### Finding a target density among crystals of three elements

The task is to find, among 14 crystals of three elements, a crystal with a density of 12.1 g/cm³, within 0.2 g/cm³. We calculate the density for one candidate after another, with PET-OMat-S in UPET.

We already know the mean atomic mass of each crystal, and the table gives these values.

| candidate | mean atomic mass (u) |
|---|---|
| YCo2Si2 (I4/mmm) | 53 |
| Si3SnO8 (Immm) | 28 |
| RbLaS2 (R-3m) | 72 |
| Sr2CuO3 (Immm) | 48 |
| KNa2Cl3 (Immm) | 32 |
| Ta3NbC4 (Pmm2) | 85 |
| MnInCu4 (P6_3mc) | 71 |
| VAlC2 (R3m) | 25 |
| TiAlCu (I4mm) | 46 |
| ZnSiO3 (Imm2) | 28 |
| Co4Ni5Cu3 (Pmm2) | 60 |
| Ga4As3P (Amm2) | 67 |
| MgSiO3 (R3c) | 20 |
| Al3Ga2Ni5 (P4/mmm) | 51 |

In earlier results for crystals of three elements, crystals whose mean atomic mass is higher mostly have a density that is higher. This gives us a reasonable order in which to try the candidates. We begin with VAlC2, which gives 3.5 g/cm³. That lies below the target, so we look for a higher mean atomic mass. The choice is Ta3NbC4, whose mean atomic mass is 85 u, and the result is 12.2 g/cm³. This crystal is the one we were looking for, so the search ends here.